Which of 14 crystals that contain rhenium has a mean nearest-neighbour distance of 2.48 Å, within 0.04 Å? Candidates are run in turn with PET-MAD-S 1.6 in UPET. Values of mean atomic mass, available for all candidates, are given in the following table.

| candidate | mean atomic mass (u) |
|---|---|
| TaReMo2P4 (Pmm2) | 85 |
| ReMoO6 (P42_12) | 47 |
| HfVRe (Imma) | 139 |
| Re2MoO9 (P4/mmm) | 51 |
| ReWMo2O12 (Imm2) | 47 |
| ReMoO6 (P6/mmm) | 47 |
| HfReTe2S2 (Imm2) | 114 |
| CrRe2 (P-3m1) | 141 |
| ZrHfRe4 (P6_3mc) | 169 |
| CrReO6 (P4/mmm) | 42 |
| AlRe2B2 (Cmmm) | 84 |
| MgReN2 (P6_3/mmc) | 60 |
| Re3B (Cmcm) | 142 |
| Re3MoTe4S4 (R3m) | 108 |

For crystals that contain rhenium, earlier results link a higher mean atomic mass to a mostly larger mean nearest-neighbour distance. The next candidate is chosen on that basis.

1. The first candidate is ReMoO6 (P42_12). Its mean nearest-neighbour distance comes out as 1.83 Å.
2. Since the result is below target, HfVRe is chosen for its higher mean atomic mass of 139 u. It gives 2.74 Å.
3. Fitting a straight line to the last two results gives a mean atomic mass near 113 u. HfReTe2S2, with 114 u, is closest among those left and returns 2.53 Å.
4. By a linear estimate the target corresponds to a mean atomic mass of about 108 u. The nearest remaining candidate, Re3MoTe4S4 (108 u), gives 2.49 Å.

The search ends here with this crystal. Total: four runs.